Among 14 films that contain zirconium, one with an electron affinity of 3.828 eV, within 0.100 eV, is sought. Candidates are calculated one at a time with PBEsol in GPAW 26.7.0. Geometries come from a prior relaxation with PBE.

From earlier calculations, the band gap of every candidate is already known.

| candidate | crystal structure | film | band gap (eV) |
|---|---|---|---|
| Na4ZrCO6(100) | C2 | 14.0 Å | 2.958 |
| Zr3Se2O4(100) | – | 7 Å, Se at the surface | 0.195 |
| ZrO2(100) | Pca2_1 | 10.6 Å | 3.687 |
| Zr2SnO6(010) | – | 8 Å, Sn at the surface | 1.591 |
| Zr2WO6(010) | – | 8 Å, W at the surface | 1.326 |
| ZrSiC2(010) | Pmc2_1 | 6.2 Å | 0.207 |
| ZrGeO4(001) | – | 11 Å, O at the surface | 3.444 |
| ZrGeSeO3(001) | – | 11 Å, Se at the surface | 0.192 |
| ZrHfO4(010) | Pmmn | 7.2 Å | 3.518 |
| Zr2HfO6(010) | – | 8 Å, Hf at the surface | 2.146 |
| ZrHfTi2O8(100) | I-4m2 | 10.2 Å | 2.849 |
| ZrTiO4(100) | I-4m2 | 3.9 Å | 3.428 |
| Zr3Ti3Se4O8(001) | – | 8 Å, Se at the surface | 0.990 |
| ZrGeSO3(001) | – | 11 Å, S at the surface | 0.975 |

The choice rests on earlier results for films that contain zirconium, in which a larger band gap mostly comes with a smaller electron affinity.

The search starts with Zr2SnO6(010), which gives 4.300 eV. That is too high, so a crystal with a larger band gap comes next: ZrHfTi2O8(100), with 2.849 eV. It gives 4.316 eV. Against expectation, the value for ZrHfTi2O8(100) moves off target. Other factors besides band gap play a part, and the search goes on. Since the value is too high, ZrTiO4(100) follows, with its larger band gap of 3.428 eV. The result is 3.819 eV. ZrTiO4(100) gives 3.819 eV, close enough to 3.828 eV, after three runs in all.